# Dependence of the lattice parameter c of Ni4Si3Ge (Pm) on the share of Ni replaced by Pt and choice of a working point

At which share of Ni replaced by Pt does the lattice parameter c of Ni4Si3Ge (Pm) reach 5.9178 Å, within 0.0200 Å? This is answered by calculations with PBE in the unnamed code. Within this protocol, a run can be made at each of 0, 25, 50, 75 and 100 %, and at no setting outside this list.

The first run, at 25 %, gives 5.8262 Å. The result falls short of the target. With only one run the direction is unclear, so 75 % is tried as a second point and gives 5.9920 Å. The last two runs, joined by a straight line, point to roughly 53 %. The closest setting that can be used is 50 %, and it yields 5.9065 Å. With this the target of 5.9178 Å is met within the tolerance, and the search is complete.